The task is to find the share of Bi replaced by Y at which the density of BiCl3 (ReO3 type) reaches 2.779 g/cm³, within 0.060 g/cm³. r2SCAN calculations in GPAW provide the answer. We can run calculations only at 0, 25, 50, 75 and 100 %.

The search begins at 100 %, which gives 2.234 g/cm³. The search opens at the extreme end of the range, and the result there is too low. That leaves settings on one side only. We run 50 % next and obtain 2.801 g/cm³. That meets the target of 2.779 g/cm³ within the tolerance, and the search stops.